Target: a density of 10.179 g/cm³ (tolerance 0.020 g/cm³) for W5Si7Ge3 (Fmm2), adjusted through the biaxial strain in the (001) plane. Method: MACE-MPA-0, MACE. Calculations are available only at 0, +0.75, +1.5 and +2.25 %.

At 0 %, the first calculation yields 10.539 g/cm³. It is known that stretching a crystal usually lowers its density. As the value so far is too high, the next run used +1.5 % and yielded 10.306 g/cm³. A linear estimate based on the last two runs gives about +2.32 %. Of the available settings, +2.25 % is closest. It yields 10.192 g/cm³. The result agrees with the target of 10.179 g/cm³ within the tolerance, so no further runs were made.